The aim is to find the strain along a shortest lattice vector under uniaxial stress at which WMoS4 (single layer) has a band gap of 1.826 eV (tolerance 0.004 eV). Calculations were run with PBEsol in Quantum ESPRESSO. The available settings are limited to -2, -1, 0, +1 and +2 %.

At −2 %, the starting point, the result is 1.840 eV.

The first run used a setting at one end of the available range, and its value was too high. Only settings on one side therefore remain, and the next is −1 %, which gives 1.836 eV.

The last step went in the right direction but not far enough, so the next run is at 0 %, further on. It gives 1.815 eV.

Neither −1 % nor 0 % gives a result within the tolerance, although 1.826 eV lies between them. Of the two, −1 % is nearer, with 1.836 eV. A linear estimate between the two results puts the target at about −0.5 %.